Among 10 crystals of the Cu3Au type, one with a bulk modulus of 176 GPa, within 4 GPa, is to be found. Candidates are calculated one at a time with EAM in LAMMPS.

The candidates and their volume per atom, taken from earlier calculations:

| candidate | volume per atom (Å³) |
|---|---|
| Al3Cu | 15.6 |
| Ag3Pd | 16.3 |
| Co3Pd | 12.3 |
| Fe3Pt | 11.9 |
| AlCo3 | 9.8 |
| FeAu3 | 15.5 |
| Cu3Pd | 12.7 |
| CuPt3 | 13.9 |
| AlPb3 | 27.4 |
| Au3Pd | 16.4 |

Among crystals of the Cu3Au type, a larger volume per atom has mostly gone with a lower bulk modulus in earlier results. The choice is guided by this. The first candidate is CuPt3, with a bulk modulus of 263 GPa. To bring the result down, Au3Pd is calculated next, with a larger volume per atom of 16.4 Å³. It gives 174 GPa. This crystal is the one sought, and the search ends.